Worked exercise: finding the biaxial strain in the (0001) plane that gives AuSn (NiAs type) a chosen density

The density of AuSn (NiAs type) depends on the biaxial strain in the (0001) plane. We look for the biaxial strain in the (0001) plane at which it equals 11.738 g/cm³, within 0.030 g/cm³. All runs use AM05 in SIESTA. The calculations are limited to the settings -2, -1, 0, +1 and +2 %.

Start with a run at 0 %. This gives 11.494 g/cm³.

Physics helps here: stretching a crystal usually lowers its density. The current value is too low. So we move to −1 %. Its result is 11.633 g/cm³.

The linear estimate is −1.8 %. Of the available settings, −2 % is nearest. It yields 11.755 g/cm³.

That is close enough to 11.738 g/cm³. No further run is needed.

The table below lists all runs described above. They appear in the order in which they were made.

```
strain (%)  density (g/cm³)
0                    11.494
−1                   11.633
−2                   11.755
```